### Screening crystals with the rock-salt structure by Debye temperature

The task is to find, among 10 crystals with the rock-salt structure, the one with a Debye temperature of 919 K within 10 K. Calculations with r2SCAN in the unnamed plane-wave code treat the candidates one by one. The following table lists the mean atomic mass of each candidate, which is already known.

```
candidate  mean atomic mass (u)
BaTe                     132.47
PbTe                     167.40
LaN                       76.46
YSb                      105.33
LaBi                     173.94
ScN                       29.48
ScSb                      83.36
ZnO                       40.69
LaSb                     130.34
LaAs                     106.92
```

Among crystals with the rock-salt structure, a higher mean atomic mass mostly goes with a lower Debye temperature, according to earlier results. The search uses this to choose candidates. The search starts with PbTe, whose Debye temperature comes out at 183 K. That is too low, so the next candidate has a lower mean atomic mass: ScN, with a mean atomic mass of 29.48 u. It gives 914 K. This crystal meets the target of 919 K, so no further candidate follows.